The question is simple to state: what biaxial strain in the (10-10) plane gives KLuS2 (R-3m) an in-plane stress of -1.54 GPa, to within 0.30 GPa? Calculations with r2SCAN in the unnamed plane-wave code provide the answer. I can only run the calculation at the following settings: -3, -1.5, +1.5 and +3 %.

I begin at -3 %, which gives -3.48 GPa. My result is too low at this point. Since more stretching needs more tensile stress, the next setting should be +1.5 %. It gives 1.48 GPa.

A linear estimate based on the last two runs gives about -1.2 %. Since -1.5 % is the nearest setting available, I run it and find -1.65 GPa. The result is close enough to the target, so I end the search after three runs.